Here we search for the strain along [111] under uniaxial stress that brings the band gap of LiZnP (half-Heusler) to 1.04 eV, to within 0.01 eV. Each trial is a calculation with WC in FLEUR MaX-R8.1. The geometry of each crystal was taken from a previous relaxation, which used PBEsol as its method. Only -2.25, -1.5, -0.75 and 0 % are available as settings for the runs, and any answer must be chosen from among them.

At 0 %, the starting point of the search, the result is 1.16 eV. Since the first run sat at the edge of the available settings and its value was too high, all remaining candidates lie on one side. Of these, -1.5 % comes next, and it gives 1.08 eV.

The last two runs define a straight line that crosses the target at around -2.25 %. At -2.25 %, the closest setting to that, the result is 1.04 eV. That result is close enough to the target, 1.04 eV, and the search ends after three runs.